The question is at which biaxial strain in the (0001) plane the band gap of MgZnO2 (R3m) reaches 3.481 eV, within 0.005 eV. Calculations with HSE06@PBE in GPAW 26.7.0 answer it. All structures were first relaxed with PBEsol and then used for these calculations. Calculations are available only at -1.6, -0.8, 0, +0.8 and +1.6 %, so the answer must be chosen from these settings.

Starting at +1.6 % gives 3.406 eV. A value below the target at the extreme first setting leaves only the settings on one side. Of these, +0.8 % comes next and yields 3.437 eV. The last two points, joined by a straight line, meet the target at roughly -0.34 %. The closest available setting is 0 %, with a result of 3.459 eV. A linear estimate places the target at about -0.80 %. At -0.8 %, the nearest available setting, the result is 3.479 eV. With this result inside the tolerance, the search stops.